# Finding the right biaxial strain in the (001) plane for a chosen mean nearest-neighbour distance in Mg7SiN6 (Ibam)

The goal is a mean nearest-neighbour distance of 1.996 Å for Mg7SiN6 (Ibam), give or take 0.002 Å. The question is what biaxial strain in the (001) plane gets there. We use PBE calculations in VASP to find out. Runs were possible at a fixed set of settings only. These were -1.6, -0.8, 0, +0.8 and +1.6 %.

A first calculation at 0 % gives 1.987 Å. The search tries +0.8 % next and gets 1.995 Å. The reason for this choice is simple. The value was too low, and stretching a crystal usually moves its atoms apart. This is close enough to the target of 1.996 Å. The search stops after two runs.